The question is which of 11 crystals that contain cobalt has a density of 5.763 g/cm³, within 0.200 g/cm³. The density is calculated for one candidate at a time with SCAN in VASP. Below are the candidates together with their mean atomic mass, which is known already.

\begin{tabular}{lr}
\hline
candidate & mean atomic mass (u) \\
\hline
CoPt3Si8 (R-3m) & 72 \\
ZnFeCoSi (F-43m) & 52 \\
TiAl5Co (P4/mmm) & 35 \\
TiTaNbCo9 (P4mm) & 71 \\
V2CoNiSi2 (R3m) & 46 \\
Co2NiCu (I4/mmm) & 60 \\
TaNbCo6 (P-6m2) & 78 \\
Co2NiPtSi2Ge2 (Pmm2) & 72 \\
V2Co (antifluorite) & 54 \\
ZrCo6SiGe5 (P6mm) & 64 \\
FeCo3 (Cmmm) & 58 \\
\hline
\end{tabular}

The choice of candidates is guided by earlier results for crystals that contain cobalt, in which a higher mean atomic mass has mostly gone together with a higher density. FeCo3 was calculated first and gives a density of 8.814 g/cm³. That is too high, so the next candidate should have a mean atomic mass that is lower: TiAl5Co, with 35 u. It gives 3.842 g/cm³. A straight line through the last two results puts the target at a mean atomic mass of about 44 u. Of the remaining candidates, V2CoNiSi2 comes closest at 46 u, and it gives 5.829 g/cm³. Since this meets the target value 5.763 g/cm³, the search is finished.